For Zr2Hf2C3N (R-3m), the biaxial strain in the (0001) plane is varied until the volume per atom reaches 12.500 Å³ within 0.040 Å³, with each run calculated by PBEsol in VASP. The choice is limited to -2.4, -1.2, 0, +1.2 and +2.4 %, because runs were possible only at these settings.

We start at 0 %, which gives 12.267 Å³. Up to this point the value was too low. It is known that stretching a crystal usually gives it more volume, so the search moved to +2.4 % and obtained 12.694 Å³. A linear estimate from the last two runs puts the target at about +1.3 %, so the next run is at +1.2 %, the nearest setting available. It gives 12.479 Å³. This is within the tolerance, so the search ended after three runs.